Volume per atom across crystals of space group Imm2: locating a target value

To find a crystal with a volume per atom of 23.096 Å³ within 0.500 Å³ among 11 crystals of space group Imm2, candidates are calculated one after another with PBE+D3(BJ) in GPAW 26.7.0.

The table gives the known mean atomic mass of every candidate.

```
candidate  mean atomic mass (u)
Ga3AsP2                      58
AlB3P4                       23
In2Se3                       93
Ge2N2O                       38
Ga3Sb2As                     88
Al3Sb2As                     67
Al2GaAs2P                    51
AlB3As4                      45
Al2BAs2P                     41
In3Sb2As                    110
Al4GaAs5                     55
```

Earlier results show a trend among crystals of space group Imm2: the mean atomic mass and the volume per atom mostly rise together, so a higher mean atomic mass points to a larger volume per atom. The candidates are chosen accordingly.

1. The search opens with Al3Sb2As, at 26.779 Å³.
2. A value that is too high calls for a lower mean atomic mass, so Al2GaAs2P, whose mean atomic mass is 51 u, is calculated next, giving 22.060 Å³.
3. Following a straight line through the two latest results, the target lies at a mean atomic mass near 55 u, so Al4GaAs5 (55 u), the nearest remaining candidate, is tried and gives 22.890 Å³.

This is the crystal that matches 23.096 Å³, found after three runs.